**Lattice parameter c of W2Mo5 (C2/m) as a function of pressure**

For W2Mo5 (C2/m), we look for the pressure at which the lattice parameter c equals 5.190 Å within a tolerance of 0.002 Å. The answer is found by running PBEsol calculations in VASP at several settings. Because runs are possible only at 0, 2.5, 5 and 7.5 GPa, any setting outside this list lies beyond what the data set can address.

The initial run is made at 0 GPa and gives 5.204 Å. The value so far was too high, and since pressure usually shortens the lattice parameters, the search moved to 5 GPa, which gave 5.176 Å.

From a straight line through the previous two points, the target should lie at about 2.5 GPa. The run at 2.5 GPa, the closest setting available, returns 5.190 Å. With this the search was complete, since the result is within the tolerance.